### Search for the biaxial strain in the (100) plane that yields a target density in AlCuPt2 (P4/mmm)

This search addresses the biaxial strain in the (100) plane at which AlCuPt2 (P4/mmm) attains a density of 14.07 g/cm³ (tolerance 0.01 g/cm³), using VASP at the PBE level. The search was confined to the discrete settings -1, -0.5, 0, +0.5 and +1 %.

At -0.5 %, a value of 14.21 g/cm³ is obtained. Because stretching a crystal usually lowers its density and the current value was too high, +0.5 % was chosen for the next run, giving 14.07 g/cm³. The tolerance is therefore satisfied, and the search was completed after two runs.